I ask at which strain along [010] under uniaxial stress the volume per atom of BaTiO3 (Amm2) reaches 13.863 Å³, within 0.020 Å³, and answer this with SevenNet-0 calculations in SevenNet 0.13.0. Only the settings 0, +1, +2 and +3 % could be computed, so the answer has to be chosen from among them.

My first run, at 0 %, gives 13.605 Å³. At this point my result was too low. It is known that stretching a crystal usually gives it more volume, so the next setting I chose was +1 %, and it yielded 13.730 Å³. The last two runs, joined by a straight line, put the target at roughly +2.1 %. At +2 %, the nearest available setting, I find 13.858 Å³. The result agrees with 13.863 Å³ within the tolerance, which concluded the search. In total I made three runs.